Target: a lattice parameter c of 6.79 Å for CsKICl (P4/mmm), with a tolerance of 0.01 Å. We vary the pressure and calculate each case with PBEsol in VASP. Only 0, 0.5, 1 and 2 GPa are possible settings for a run here.

Starting from 0 GPa, we obtain 6.86 Å. We are too high at the moment. We know that pressure usually shortens the lattice parameters. That points to 1 GPa, which gives 6.72 Å. A straight line through the last two runs reaches the target at about 0.50 GPa. The nearest available setting is 0.5 GPa, and it gives 6.79 Å. That lands within the tolerance around the target 6.79 Å, and we stop.

Laid out in one table, in the order they were done, the runs look like this:

| pressure (GPa) | c (Å) |
|---|---|
| 0 | 6.86 |
| 1 | 6.72 |
| 0.5 | 6.79 |